A target ionisation energy among films that contain titanium

Using PBEsol in GPAW, we calculate the ionisation energy of 13 films that contain titanium one at a time until one comes to 6.65 eV, within 0.10 eV.

Earlier calculations give the following values of band gap for the candidates.

```
candidate        crystal structure                    film  band gap (eV)
KTiPBr(11-20)                  R3m                   3.8 Å            0.3
TiWO4(001)                  P2_1/c                   4.9 Å            0.3
TiS2(110)                    I-42d                   5.7 Å            1.0
TiSiC2(11-20)               P6_3mc                   4.8 Å            0.2
BaTiS4(110)                   C2/c                  12.7 Å            1.3
MgHfTiO5(100)                 C2/m                  10.0 Å            2.6
Li2TiO3(010)                  Immm                   5.9 Å            1.0
Ti2SiO3(11-20)                   –  8 Å, Si at the surface            0.3
TiTl2F6(11-20)               P-3m1                  11.8 Å            3.7
CsRbTiF6(11-20)               P3m1                   6.0 Å            5.1
TiO2(001)                     Pbcn                   7.3 Å            2.2
TiSiO4(010)                   Cmmm                   9.4 Å            0.6
Rb2TiCl6(111)                Fm-3m                  22.8 Å            2.1
```

Among films that contain titanium, a larger band gap has mostly gone together with a higher ionisation energy in earlier results, and we use this to choose. For the first candidate, TiSiC2(11-20), the calculation gives 4.48 eV. Too low. The next candidate, TiO2(001), has a larger band gap (2.2 eV) and gives 6.67 eV. So this crystal is the answer, matching 6.65 eV closely enough.